Which of these 12 crystals of space group R3 has a minimum direct gap of 1.7 eV, give or take 0.1 eV? We work through them one by one with r2SCAN runs in the unnamed plane-wave code. From earlier calculations we already know the volume per atom for every candidate. Here they are:

```
candidate      volume per atom (Å³)
Mg2GeSnS6                    20.051
LuGaIn2O6                    12.086
Sr2CaGa3Si3H3                18.182
Na2Nb2S3O3                   16.645
Mg2HfGeSe6                   23.496
TiZn2PbO6                    11.218
Sr2CaGa3Ge3H3                18.621
Sr2CaGa3Sn3H3                21.512
LiTa2HO6                      9.616
Al3BiO6                       9.984
Si11Ge                       20.340
Ti2ZnGeO6                    11.059
```

In earlier results for crystals of space group R3, those with a larger volume per atom mostly showed a smaller minimum direct gap. So we lean on the volume per atom when choosing.

Starting with TiZn2PbO6: 2.1 eV. Too high, so we chose LuGaIn2O6, with a larger volume per atom of 12.086 Å³. It gives 2.9 eV. The result for LuGaIn2O6 goes against the guide, so there is more at play than volume per atom. We keep going. Since the value exceeds the target, the next candidate is Sr2CaGa3Si3H3, whose volume per atom is larger at 18.182 Å³. Its result is 1.3 eV. The linear estimate points to a volume per atom of about 16.658 Å³. Closest among the rest is Na2Nb2S3O3, with 16.645 Å³. Result: 1.6 eV. That matches 1.7 eV within the tolerance, so this is our crystal.